The task is to find one of 12 crystals of space group R-3m whose elastic constant C13 is 40.8 GPa, within 3.0 GPa. The elastic constant C13 is obtained from calculations with MACE-MPA-0 in MACE 0.3.16, made for a single candidate at a time. As a starting point, the following table lists the volume per atom for each candidate, as known from earlier calculations.

```
candidate   volume per atom (Å³)
Ta6Co7                      13.8
Cu2ICl                      20.3
Si3Sn                       23.8
MgZnSe2                     20.0
CaLaPO                      22.6
CoCu                        11.4
CdPb3Te4                    33.6
MgPdO2                      10.8
Zn4CdAu2Ir                  16.0
Na2Li4InSb                  21.0
Mg5Hg2O7                    11.1
Mg6ZnSe7                    20.6
```

Earlier results for crystals of space group R-3m show that those with a larger volume per atom mostly have a lower elastic constant C13. This guides the choice among the candidates. The first candidate is Ta6Co7, whose elastic constant C13 comes out as 164.0 GPa. This is too high, so a crystal with a larger volume per atom comes next: CdPb3Te4, whose volume per atom is 33.6 Å³. It gives 30.2 GPa. The value is below the target, and the next candidate is therefore Si3Sn, whose volume per atom of 23.8 Å³ is smaller. Its result is 42.4 GPa. The value lies within the tolerance, so this is the crystal the search was meant to find.